Which of 14 crystals of space group Cmcm has a density of 4.140 g/cm³, within a tolerance of 0.300 g/cm³? To answer this, the density of individual candidates is calculated in turn with PBE in VASP. The following table lists the known mean atomic mass of each candidate.

| candidate | mean atomic mass (u) |
|---|---|
| MgTiCl3 | 35.7 |
| CsAu2Br3 | 127.8 |
| SrAg2Hg | 126.0 |
| BaZr2SnO6 | 53.4 |
| Nb3N5 | 43.6 |
| Hf3Co2Si3 | 92.2 |
| TlPbI3 | 158.5 |
| Na2PdAs2 | 60.4 |
| Al2GaP3 | 36.1 |
| ZnPtO3 | 61.7 |
| LiVNiO4 | 25.8 |
| Na2PtAs2 | 78.2 |
| CoPbSO | 78.5 |
| MgCr2O4 | 27.5 |

Among crystals of space group Cmcm, a higher mean atomic mass has generally been found to accompany a higher density in earlier results. The selection of candidates is guided accordingly. The calculation for BaZr2SnO6, taken first, gives 5.923 g/cm³. Since the result exceeds the target, the next candidate is chosen with a lower mean atomic mass. This is LiVNiO4, with a mean atomic mass of 25.8 u, and its calculation yields 4.014 g/cm³. The result matches the target of 4.140 g/cm³ within the tolerance, so this crystal is identified as the one sought.